**Finding the biaxial strain in the (001) plane at which GaFe3 (Cu3Au type) reaches a target strain normal to the plane**

The question here is at which biaxial strain in the (001) plane the strain normal to the plane of GaFe3 (Cu3Au type) reaches -2.41 %, within 0.20 %. Calculations with PBEsol in the unnamed plane-wave code are used to answer it. Only the settings -1.5, -0.75, +0.75 and +1.5 % were available for the runs.

First, +0.75 % is tried, giving -1.24 %. It is known that a crystal that is stretched in a plane usually gets thinner across it. With the present value too high, the next run therefore uses +1.5 %, which yields -2.52 %. This is within the tolerance, so the search ends here. An interpolation between the runs puts exactly -2.41 % at about +1.436 %.